We searched 13 crystals that contain tellurium for one with a density of 6.167 g/cm³, to within 0.200 g/cm³. Candidates were calculated one after the other with MACE-MPA-0 in MACE. For all candidates, the mean atomic mass is already known. The values are given in the following table.

| candidate | structure | mean atomic mass (u) |
|---|---|---|
| HfSn3Te8 | R-3m | 130 |
| Na6Te5O | P31m | 66 |
| Zn6CdTe5Se2 | R3m | 93 |
| Mg5PbTe5Se | P3m1 | 87 |
| Cd4TeS3 | R-3m | 84 |
| Hg3PbTe4 | Pm-3m | 165 |
| In2PTe | Imma | 97 |
| Sr3GeTe | P3m1 | 93 |
| ZnPb3Te4 | R-3m | 150 |
| ZnCdTe2 | P-4m2 | 108 |
| MgSnPb4Te6 | P-3m1 | 145 |
| Ca2TeSe | R3m | 72 |
| NbTeO | Cmmm | 79 |

In earlier results for crystals that contain tellurium, the mean atomic mass and the density mostly rise together, so that a higher mean atomic mass goes with a higher density. We use this to pick candidates. The first candidate is ZnPb3Te4, whose density comes out as 7.708 g/cm³. Since the result is too high, we moved to a lower mean atomic mass and calculated ZnCdTe2 (108 u), obtaining 5.420 g/cm³. The linear estimate based on the last two results is a mean atomic mass of about 122 u. We therefore calculated HfSn3Te8, whose mean atomic mass of 130 u is the closest among those left, and obtained 6.189 g/cm³. This crystal satisfies the target of 6.167 g/cm³, which ends the search.